The question is which pressure brings the density of AgAuPd6Sn4 (P-3m1) to 11.556 g/cm³, within 0.030 g/cm³. It is answered with PET-MAD-S 1.6 in UPET. Values are available at 0, 1.5, 3 and 6 GPa. Other settings have no entries.

Run 1 is at 6 GPa. The result is 11.817 g/cm³.

The last value was too high. It is known that pressure raises the density. The next run therefore uses 1.5 GPa, and the result is 11.415 g/cm³.

A linear estimate places the target at about 3.1 GPa. So the next run is at 3 GPa, which gives 11.555 g/cm³.

That is within the tolerance. In total the search took three runs.